This search goes through 12 films that contain vanadium, calculating one work function at a time with LDA in GPAW, until one comes within 0.05 eV of 3.95 eV. From earlier calculations, the candidates have the following values of mean nearest-neighbour distance.

| candidate | crystal structure | film | mean nearest-neighbour distance (Å) |
|---|---|---|---|
| VW3Si3Ge2(100) | – | 12 Å, V at the surface | 2.4872 |
| VBC(11-20) | P-6m2 | 5.5 Å | 1.7812 |
| V2Mn2O7(010) | C2/m | 12.8 Å | 1.7651 |
| VO2(100) | P4_2/mnm | 6.8 Å | 1.7869 |
| TaVF(010) | Cm | 7.6 Å | 2.0872 |
| TiVSi4(001) | P2/c | 8.7 Å | 2.4255 |
| VReW(001) | – | 13 Å, V at the surface | 2.5295 |
| Ta2V3Si10(001) | – | 10 Å, Ta at the surface | 2.4676 |
| Hf2V3Si10(001) | – | 10 Å, Hf at the surface | 2.4722 |
| V2CO(11-20) | R-3m | 5.8 Å | 1.9402 |
| Nb2V3Si10(001) | – | 10 Å, Nb at the surface | 2.4721 |
| VSi2(001) | – | 10 Å, V at the surface | 2.4300 |

We can narrow the search with a trend seen in earlier results for films that contain vanadium: those with a larger mean nearest-neighbour distance mostly have a smaller work function. The first candidate is Hf2V3Si10(001), with a work function of 3.48 eV. Since the result is below the target, we look for a smaller mean nearest-neighbour distance. TaVF(010), at 2.0872 Å, gives 3.99 eV. The search ends with TaVF(010), whose value of 3.99 eV meets the target.